**Matching a target Young's modulus within a set of crystals of space group R-3m**

We search 14 crystals of space group R-3m for one with a Young's modulus of 138.9 GPa to within 20.0 GPa, running PBEsol calculations in Quantum ESPRESSO 7.5 one candidate at a time.

For each candidate, the mean nearest-neighbour distance is known from earlier calculations and appears below.

| candidate | mean nearest-neighbour distance (Å) |
|---|---|
| TiAl2B6 | 1.9393 |
| GaAuS2 | 2.3179 |
| Al2SbP | 2.6117 |
| Ti2MoB6 | 1.9485 |
| NaTlO2 | 2.3438 |
| Al2AsP | 2.5475 |
| V2MoB6 | 1.9226 |
| TaAl2B6 | 1.9489 |
| KYSe2 | 2.9564 |
| Y3GaN4 | 2.3369 |
| SrZrN2 | 2.3506 |
| Nb2MoB6 | 1.9675 |
| CaZn3O4 | 2.1775 |
| TaAlC2 | 2.1725 |

We let earlier results for crystals of space group R-3m guide the choice. In those, the ones with a larger mean nearest-neighbour distance mostly have a lower Young's modulus. First up is V2MoB6. Its Young's modulus is 536.1 GPa. That is too high, so the next candidate should have a larger mean nearest-neighbour distance: Al2SbP, with 2.6117 Å. It gives 72.5 GPa. Drawing a straight line through the two latest results suggests a mean nearest-neighbour distance of about 2.5130 Å. The closest remaining candidate is Al2AsP (2.5475 Å), which gives 126.3 GPa. That lies close enough to 138.9 GPa, so this is the crystal the search was meant to find.